## A search among crystals that contain sulfur for a given density

To identify which of 14 crystals that contain sulfur has a density of 5.2 g/cm³, within 0.1 g/cm³, candidates are calculated singly with PBE in GPAW 26.7.0. The mean atomic mass of each candidate is already known and is listed below.

```
candidate     structure  mean atomic mass (u)
Ba2S3            I4_1md                  74.2
CuHgSBr            Pmma                  94.0
Na4SeS             Amm2                  33.8
Y2NiSnS6          P-6m2                  54.8
CsLuS2             R-3m                  93.0
Ge3TeSeS           Imm2                  76.1
Cu2H2SO              Pm                  29.5
Re3MoSb2S4           Pm                 102.6
MnCoS2             R-3m                  44.5
AlGaIn2Se4S2         P1                  70.6
In2S3              Imm2                  65.2
Pb2SeS               Cm                 131.4
CdPbSeS          P4/mmm                 107.7
CsLaS2             R-3m                  84.0
```

Earlier results for crystals that contain sulfur show that a higher mean atomic mass mostly comes with a higher density. This trend guides the choice of candidates.

The calculation for Cu2H2SO, chosen first, gives a density of 4.1 g/cm³. Since the value falls short of the target, a crystal with a higher mean atomic mass is chosen next. This is MnCoS2, at 44.5 u, which gives 5.0 g/cm³. Linear estimation from the last two results places the target near a mean atomic mass of 47.8 u. The closest remaining candidate is Y2NiSnS6, at 54.8 u, which gives 3.9 g/cm³. Contrary to expectation, Y2NiSnS6 gave a result further from the target, so the mean atomic mass is not the sole determinant. The search proceeds. With the result too low, the search turns to a higher mean atomic mass. Ge3TeSeS, with 76.1 u, gives 5.2 g/cm³. The search ends here, since this crystal meets the target within the tolerance.